For LiNbO2 (P6_3/mmc), we look for the biaxial strain in the (0001) plane that brings the band gap to 1.62 eV, allowing a tolerance of 0.01 eV. Each run is a PBE calculation in FLEUR. Before these calculations, the structures were relaxed with a different method, PBEsol. For this question, results are available only for 0, +1, +2 and +3 %.

A first run at 0 % gives a value of 1.68 eV. Too high at the first, end-of-range setting. That leaves settings on one side only. The next, +2 %, gives 1.56 eV. A straight line through the last two runs reaches the target at about +1.0 %. The nearest setting available is +1 %, which gives 1.62 eV. This is within the tolerance, so the search ends here.